Our goal here is a lattice parameter c of 5.7531 Å for InN (wurtzite), within 0.0040 Å. We vary the share of In replaced by Cd and calculate each setting with r2SCAN in VASP 6.6.1. The runs are limited to 0, 5.56, 12.5 and 25 %, and nothing in between.

We begin with 5.56 %, which gives 5.7427 Å. We're below the target, but with a single run we can't tell which direction helps. So we run at 25 % and get 5.8109 Å. Since 5.56 % and 25 % bracket the target, we go to 12.5 %, between the two, and get 5.7541 Å. That is within the tolerance, so we stop here after three runs.

Let's put every run in one table, in the order we made them.

| share replaced (%) | c (Å) |
|---|---|
| 5.56 | 5.7427 |
| 25 | 5.8109 |
| 12.5 | 5.7541 |